**Searching crystals that contain aluminium for a given effective electron mass**

This search goes through 15 crystals that contain aluminium for an effective electron mass of 0.22 mₑ, within 0.05 mₑ. PBE calculations in the unnamed code treat one candidate at a time.

Each candidate's band gap is already known from earlier calculations, as listed below.

| candidate | structure | band gap (eV) |
|---|---|---|
| AlGaSb4N6 | Cm | 1.2 |
| ScAlO3 | R-3c | 4.0 |
| BeAl2O4 | P2_1/m | 4.4 |
| AlIn3P4 | Amm2 | 0.9 |
| Al5GaN6 | Cm | 3.6 |
| Al3In3SbAs2P3 | P31m | 0.3 |
| Hf2AlCuO6 | R3 | 1.8 |
| Al4SbAs2P | Amm2 | 0.7 |
| LaAl2BiO6 | R32 | 2.7 |
| MgHfAl2O6 | P4/mmm | 2.1 |
| Al5As3P2 | R3m | 1.4 |
| ScAlIn2O6 | R3 | 2.6 |
| Sc6Al3GaN10 | Amm2 | 0.4 |
| ScAlCu2O4 | P-3m1 | 1.8 |
| Al4SbAs2P | Pmm2 | 0.8 |

The choice is guided by earlier results for crystals that contain aluminium: where the band gap is larger, the effective electron mass is mostly larger as well. For ScAlO3, the first candidate, the effective electron mass comes out as 2.12 mₑ. Too high. Next comes Al3In3SbAs2P3, with a smaller band gap of 0.3 eV. Result: 0.07 mₑ. Linear estimate: a band gap of about 0.6 eV. Nearest remaining candidate: Al4SbAs2P (Amm2), at 0.7 eV. Result: 0.14 mₑ. By a straight line through the two latest results, the target lies near a band gap of 1.2 eV. AlGaSb4N6, at 1.2 eV, is nearest and gives 1.25 mₑ. A straight line through the last two results puts the target at a band gap of about 0.7 eV. Al4SbAs2P (Pmm2) comes nearest among those left, at 0.8 eV, and gives 0.25 mₑ. That matches 0.22 mₑ within the tolerance. The search stops after five runs.